For WMoS4 (P-6m2), I searched for the pressure that gives a volume per atom of 17.016 Å³, within 0.020 Å³. The runs used PBE+D3(BJ) in GPAW. Any run would have to use one of 0, 0.5, 1 and 1.5 GPa.

Starting at 0 GPa, I got 17.330 Å³.

The current value is too high. The relevant fact here is that pressure lowers the volume per atom. Following it, the next setting is 1 GPa. That run gives 17.021 Å³. That is within the tolerance, so the search stops here.